### InSe (P6_3/mmc): finding the pressure for a given mean nearest-neighbour distance

Problem: at which pressure does the mean nearest-neighbour distance of InSe (P6_3/mmc) reach 2.6622 Å, to within 0.0010 Å? This is answered by calculations with rev-vdW-DF2 in VASP 6.6.1. Restrict the search to 0, 0.5, 1 and 2 GPa, since these are the only settings at which runs can be carried out.

A first calculation at 0 GPa yields 2.6725 Å.

At present the value is too high. It is known that pressure usually brings the atoms closer together, so the search moves to 0.5 GPa. This gives 2.6658 Å.

Linearly, the target would lie at about 0.77 GPa. The closest setting available is 1 GPa. It gives 2.6594 Å.

Neither 0.5 GPa nor 1 GPa gives a result within the tolerance, although the target of 2.6622 Å lies between them and no setting exists in between. The closest result is that of 1 GPa, namely 2.6594 Å. A straight line through the two results meets the target at about 0.78 GPa.